We sought, among 9 crystals that contain cadmium, a crystal with an effective hole mass of 0.226 mₑ, within 0.010 mₑ. The effective hole mass was calculated for one candidate at a time with r2SCAN+rVV10 in VASP. The crystal structures had previously been relaxed with r2SCAN. Earlier calculations provide the band gap for every candidate. These values are collected in the following table.

\begin{tabular}{lr}
\hline
candidate & band gap (eV) \\
\hline
Cd4Te3Se (P3m1) & 0.775 \\
Zn3Cd2SeS4 (R3m) & 1.685 \\
ZnCd2HgTe4 (P3m1) & 0.634 \\
CdZnS2 (Ima2) & 1.849 \\
TiCdN2 (P3m1) & 0.983 \\
Cd4TeSe2S (P3m1) & 0.413 \\
GaInCdTe4 (P222) & 0.974 \\
Cd2Sn2AsP3 (C2) & 0.540 \\
Cd3Te2S (Cm) & 0.664 \\
\hline
\end{tabular}

The choice of the next candidate draws on earlier results for crystals that contain cadmium, in which a larger band gap was mostly accompanied by a larger effective hole mass.

The first candidate is Cd2Sn2AsP3, for which the effective hole mass comes out at 0.119 mₑ.

The value lies below the target. The next candidate, TiCdN2, has a larger band gap of 0.983 eV and yields 0.404 mₑ.

From the last two results, a linear estimate gives a band gap of approximately 0.706 eV. Among the candidates not yet calculated, Cd3Te2S (0.664 eV) is nearest, and its value is 0.220 mₑ.

Its value matches the target of 0.226 mₑ within the tolerance, so this is the crystal being looked for.